To find which of 14 crystals that contain palladium has a Young's modulus of 147.3 GPa within 4.0 GPa, I calculated the candidates one by one using Quantum ESPRESSO at the PBE level. Earlier calculations provide the following values of the formation energy for the candidates.

```
candidate   structure  formation energy (eV/atom)
CuPd3      Cu3Au type                      −0.065
LiIn2Pd       Heusler                      −0.454
ScZnAlPd        F-43m                      −0.662
Pd3Sn      Cu3Au type                      −0.489
BePdF6            R-3                      −1.843
FePd3      Cu3Au type                      −0.115
CaPd        CsCl type                      −0.659
CuPd        CsCl type                      −0.121
MnFePd6         Fm-3m                      −0.184
NiPd            P-3m1                       0.080
NiPd3      Cu3Au type                       0.029
PdPt3      Cu3Au type                      −0.022
LiPd        CsCl type                      −0.421
InPd        CsCl type                      −0.493
```

Earlier results for crystals that contain palladium show that those with a higher formation energy mostly have a higher Young's modulus, and I used this to guide the choice. A first calculation for CaPd gave 55.8 GPa. This is too low, so I turned to a crystal with a higher formation energy: NiPd, whose formation energy is 0.080 eV/atom. It gave 144.6 GPa. Its value matches the target of 147.3 GPa within the tolerance, so this is the crystal I was looking for.